**Finding the strain along [1-100] under uniaxial stress that gives Al5GaN6 (P31m) a chosen minimum direct gap**

I want to find the strain along [1-100] under uniaxial stress at which Al5GaN6 (P31m) has a minimum direct gap of 3.552 eV, within 0.007 eV. For this I use PBEsol in GPAW. These values rest on structures that had already been relaxed, using PBE rather than the present method. I can only run the calculation at -1, -0.5, 0, +0.5 and +1 %, so I will restrict the search to these settings.

To start, I take +1 % and get 3.515 eV. My first run used a setting at one end of the range, and the value came out too low. That leaves settings on one side only, so I try +0.5 % next, which gives 3.549 eV. That meets the target 3.552 eV within the tolerance, and I stop.